The aim here is a volume per atom of 31.89 Å³ for Ga2In6Te7S (Amm2), accurate to 0.03 Å³, and the setting to vary is the strain along [100] under uniaxial stress. All runs use PBE in VASP. We should keep in mind that runs can only be made at the following settings: -2, -1, 0, +1 and +2 %.

The first run, at 0 %, gives 31.73 Å³. The value so far is too low. Since stretching a crystal usually gives it more volume, the next setting should lie on the side this indicates, and so we take +2 %, which gives 32.04 Å³.

The straight line through the two most recent results crosses the target close to +1.0 %. So we run at +1 %, the nearest setting, and get 31.89 Å³. That meets the tolerance, and we can stop after three runs.